Here is how I found the pressure at which ZnSe (zinc blende) has a maximum zone-centre phonon frequency without LO shift of 218.3 cm⁻¹, to within 0.5 cm⁻¹. All runs were done with PBEsol in GPAW 26.7.0. Runs are possible only at 0, 0.5, 1, 1.5 and 2 GPa, so that is the set of settings to choose from.

At 0 GPa, the first calculation came out at 211.3 cm⁻¹. Since the starting run sat at the extreme end of the range and its result was already too low, the search could only move the other way. I tried 0.5 GPa next and got 213.9 cm⁻¹. A straight line through the last two runs reaches the target at about 1.35 GPa, and the nearest setting available is 1.5 GPa, which gave 219.2 cm⁻¹. With the target somewhere between the results at 0.5 GPa and 1.5 GPa, I chose 1 GPa, between the two, and obtained 216.6 cm⁻¹. The search ended without a match. The target of 218.3 cm⁻¹ lies between the results for the neighbouring settings 1 GPa and 1.5 GPa, but neither comes within the tolerance. 1.5 GPa is the closer one, giving 219.2 cm⁻¹. Interpolating linearly between the two, the target would be reached at about 1.33 GPa.